Finding the strain along [111] under uniaxial stress that gives InAs (zinc blende) a desired volume per atom

We want to find the strain along [111] under uniaxial stress at which InAs (zinc blende) has a volume per atom of 28.34 Å³, to within 0.02 Å³, using r2SCAN calculations in the unnamed plane-wave code. Calculations are available only at the following settings: -1, 0, +1 and +2 %.

A first calculation at 0 % yields 28.49 Å³. The value so far is too high. Since stretching a crystal usually gives it more volume, the next setting to try is -1 %, which gives 28.34 Å³. This is within the tolerance, so the search ends here after two runs.